I look for the biaxial strain in the (100) plane at which the density of Ga (Cmce) comes to 5.52 g/cm³, within 0.01 g/cm³, using PBE in VASP 6.6.1. I could only run the calculations at 0, +1.2, +2.4 and +3.6 %.

My first run is at 0 % and yields 5.70 g/cm³. So far the result is too high, and stretching a crystal usually lowers its density. I therefore tried +1.2 % next and got 5.65 g/cm³. The last two runs, joined by a straight line, point to about +4.3 %. I take +3.6 % as the nearest setting and obtain 5.52 g/cm³. This is within the tolerance, so I stopped after three runs.